# Target lattice parameter a for ZrHfSe4 (I-4m2): search over pressure

For ZrHfSe4 (I-4m2), the pressure giving a lattice parameter a of 5.202 Å within 0.003 Å is located by calculations with PBEsol in VASP 6.6.1. Calculations are available only at the following settings: 0, 1.5, 3 and 4.5 GPa.

A first calculation at 0 GPa gives 5.271 Å.

It is known that pressure usually shortens the lattice parameters. As the value was too high, the search moved to 3 GPa, and the result was 5.223 Å.

A linear estimate based on the last two runs points to about 4.3 GPa, and the nearest available setting, 4.5 GPa, yields 5.203 Å.

The result agrees with the target of 5.202 Å within the tolerance, so no further runs were made.